The question is at which biaxial strain in the (001) plane the density of ScAs (rock salt) reaches 4.806 g/cm³, within 0.020 g/cm³. It is answered by PBE calculations in VASP 6.6.1. Runs may be carried out at -2, -1, 0, +1 and +2 %, and at no other settings.

At +2 %, a value of 4.661 g/cm³ is found in the first run. It is known that stretching a crystal usually lowers its density. With the current value too low, the search was therefore moved to 0 %, which gave 4.817 g/cm³. This result is accepted, as it falls within the tolerance of the target. The search required two runs. About +0.14 % is obtained by interpolation as the setting for exactly 4.806 g/cm³.